## Finding the biaxial strain in the (111) plane that gives CdS (zinc blende) a set mean nearest-neighbour distance

We sought the biaxial strain in the (111) plane at which the mean nearest-neighbour distance of CdS (zinc blende) reached 2.5210 Å to within 0.0009 Å, using LDA calculations in CP2K. Runs were possible only at -1, 0, +1 and +2 %.

We started at 0 %, which gave 2.5121 Å. The result so far was too low. It is known that stretching a crystal usually moves its atoms apart, so +1 % was chosen next and gave 2.5171 Å. From a straight line through the last two points, the target lay at about +1.8 %. The run at +2 %, the nearest setting, gave 2.5211 Å. This was within the tolerance, and the search ended after three runs.